Using LDA in Elk 10.4.9, candidates from 9 crystals of space group P3m1 that contain sulfur are calculated one after the other until one has a minimum direct gap within 0.050 eV of 2.115 eV. Before these calculations, all crystal structures had been relaxed with PBEsol.

For guidance, the table gives the known mean atomic mass of every candidate.

<table>
<tr><th>candidate</th><th>mean atomic mass (u)</th></tr>
<tr><td>ZnCd5Se4S2</td><td>84.0</td></tr>
<tr><td>MgZn3S4</td><td>43.6</td></tr>
<tr><td>MgCdSeS</td><td>61.9</td></tr>
<tr><td>Mg3HgSe2S2</td><td>61.9</td></tr>
<tr><td>HgPbSeS</td><td>129.7</td></tr>
<tr><td>MgPbSeS</td><td>85.6</td></tr>
<tr><td>Pb3TeSeS</td><td>143.4</td></tr>
<tr><td>Zn3HgSe2S2</td><td>77.3</td></tr>
<tr><td>CdZnS2</td><td>60.5</td></tr>
</table>

Among crystals of space group P3m1 that contain sulfur, a higher mean atomic mass has mostly gone with a smaller minimum direct gap in earlier results, so the choice is made with that in mind.

1. A first calculation on CdZnS2 returns 1.190 eV.
2. Since this falls short, a candidate with a lower mean atomic mass is chosen: MgZn3S4 (43.6 u), which returns 2.145 eV.

Close enough to 2.115 eV. This crystal is the one, found after two runs.